## Picking one of the crystals that contain aluminium by its band gap

This page tracks a search through 9 crystals that contain aluminium for a band gap of 1.3 eV within 0.1 eV, with each candidate calculated separately in PySCF 2.15.1 at the PBEsol+D3 level. These calculations start from structures that had already been relaxed with PBE. For guidance, the table below gives the known mean atomic mass of each candidate.

```
candidate       structure  mean atomic mass (u)
Al3GaP4             P-43m                    34
Al3As2P              P3m1                    44
Al6SbAs5             P3m1                    55
AlGa3P4             P-43m                    45
Al3Ga3Sb2As4           Pm                    69
AlCuTe2             I-42d                    86
GaAlP2              P-4m2                    40
AlP           zinc blende                    29
Al3SbAs2             P3m1                    59
```

The choice is guided by a pattern seen in earlier results for crystals that contain aluminium: a higher mean atomic mass mostly comes with a smaller band gap. Starting with Al3Ga3Sb2As4, the band gap is 0.0 eV. Because the result is too low, we choose AlP next, whose mean atomic mass of 29 u is lower. Its value is 1.5 eV. Fitting a straight line through the two most recent results gives a mean atomic mass of about 34 u, and the nearest remaining candidate, Al3GaP4 at 34 u, yields 1.6 eV. The value for Al3GaP4 moved against the expected direction, so the mean atomic mass is not all that counts here. We proceed with the remaining candidates. Because the result is too high, we choose Al3As2P next, whose mean atomic mass of 44 u is higher. Its value is 1.3 eV. Since the result agrees with the target value, 1.3 eV, within the tolerance, this is the crystal we wanted.